The question is at which share of Si replaced by Ge the volume per atom of Si (C2/m) reaches 21.1 Å³, within 0.1 Å³. I answered it with Tersoff calculations in LAMMPS. My runs are limited to 0, 37.5, 62.5, 75 and 100 %, with nothing in between.

I started at 75 % and got 23.2 Å³.

That is too high, and one run doesn't tell me which way to go, so I made a second run at 100 %. It gives 24.0 Å³.

A straight line through the last two runs reaches the target at about 9 %. The nearest setting I can use is 0 %, which gives 21.1 Å³.

Since this is within the tolerance, I ended the search here.